We want to find the biaxial strain in the (001) plane at which NiSi3P4 (I-42m) has a maximum zone-centre phonon frequency without LO shift of 500 cm⁻¹, give or take 2 cm⁻¹. To find it, we run PBEsol in VASP 6.6.1. The set of possible runs is limited to -4.5, -3, -1.5 and 0 %.

The first run, at -1.5 %, gives 511 cm⁻¹.

That's over the target, and a single run doesn't show the direction. So we try 0 %, and that gives 500 cm⁻¹.

Since this is within the tolerance of the target value, there is no need for another run.